# Which of the crystals of three elements meets a target minimum direct gap

Here the question is which of 11 crystals of three elements reaches a minimum direct gap of 4.047 eV, within 0.200 eV. We answer it by calculating one candidate after another with rSCAN in GPAW. A prior relaxation with PBE supplies the crystal structures for these calculations.

Each candidate's mean atomic mass is known in advance, as the following table shows.

| candidate | structure | mean atomic mass (u) |
|---|---|---|
| TiSi3O8 | C2 | 21.7 |
| LaAlO3 | cubic perovskite | 42.8 |
| Li8PbO6 | R-3 | 23.9 |
| ScCuF4 | R-3m | 30.7 |
| YCuS2 | I-42d | 54.1 |
| Si3SnO8 | C2 | 27.6 |
| GaCuSe2 | I-42d | 72.8 |
| Si6GeSn | P-42m | 45.0 |
| GaInSe2 | I222 | 85.6 |
| GaInN2 | R-3m | 53.1 |
| Si3GeC4 | P3m1 | 25.6 |

Earlier results indicate that, within crystals of three elements, the minimum direct gap is mostly smaller where the mean atomic mass is higher. This trend guides the selection. The first candidate is YCuS2, and its minimum direct gap is 1.767 eV. The result falls short of the target. We turn to a crystal with a lower mean atomic mass, Si3SnO8 with 27.6 u, and obtain 4.066 eV. With this result, the search has found the crystal it looks for.